Question: what strain along [001] under uniaxial stress gives Ga3Sb2As (I-4m2) a mean nearest-neighbour distance of 2.5806 Å, within 0.0007 Å? The runs below use r2SCAN as implemented in VASP 6.6.1. I can run calculations only at the following settings: -2.4, -1.2, 0, +1.2 and +2.4 %.

My first run is at 0 %. It gives 2.5716 Å. Result so far: too low. It is known that stretching a crystal usually moves its atoms apart, which points to +1.2 %. That run gives 2.5757 Å. Drawing a straight line through the last two results puts the target near +2.6 %. At +2.4 %, the nearest setting, I obtain 2.5802 Å. That is within the tolerance, so the search ends here.